# Which shear strain between [001] and [100] sets the mean nearest-neighbour distance of In2Cu (I4/mcm) to a given value

For In2Cu (I4/mcm), I searched for the shear strain between [001] and [100] that gives a mean nearest-neighbour distance of 2.7790 Å within 0.0010 Å, using MACE-MPA-0 in MACE 0.3.16. Only 0, +1.5, +3 and +4.5 % can be run, and nothing in between.

At 0 % the result is 2.8066 Å. Result of the first run is too high, and it was taken at the outermost setting. The search therefore continues on the only side left, with +3 %, giving 2.7879 Å. Fitting a line through the last two results puts the target near +4.4 %. I ran the nearest setting, +4.5 %: 2.7787 Å. The target was 2.7790 Å, and this result is within the tolerance, which ends the search.

The table below lists every run from this procedure in the order it was carried out.

```
strain (%)  mean nearest-neighbour distance (Å)
0                                        2.8066
3                                        2.7879
4.5                                      2.7787
```